### Finding the share of S replaced by Se that gives NbS2 (single layer) the lattice parameter a I want

The question is at which share of S replaced by Se the lattice parameter a of NbS2 (single layer) reaches 3.4567 Å, within 0.0050 Å, and SevenNet-0 calculations in SevenNet 0.13.0 are used to find it. The choice is restricted to 0, 37.5, 62.5, 75 and 100 %, since those are the only settings at which runs can be made.

At 37.5 %, the first result is 3.4088 Å. That is too low, and since a single run does not show which way to go, a second run was made at 62.5 %, giving 3.4411 Å. Drawing a straight line through the two most recent points puts the target near 75 %, so the next run is at 75 %, the closest setting available, and it yields 3.4548 Å. That is within the tolerance of the target, so the search stops here.